# Search over biaxial strain in its plane for the electron affinity of InS (single layer)

The biaxial strain in its plane giving InS (single layer) an electron affinity of 5.163 eV (within 0.030 eV) is sought. Each run uses PBEsol in GPAW 26.7.0. Runs are available only at 0, +1.5, +3 and +6 %.

First run at 0 % gives 4.480 eV.

Result of the first run is below the target. That run already sat at the limit of the range, so the search can only move one way. +3 % gives 4.812 eV.

A line through the last two results gives about +6.2 %. Nearest setting is +6 %, result 5.152 eV.

The result is close enough to 5.163 eV. Search ends.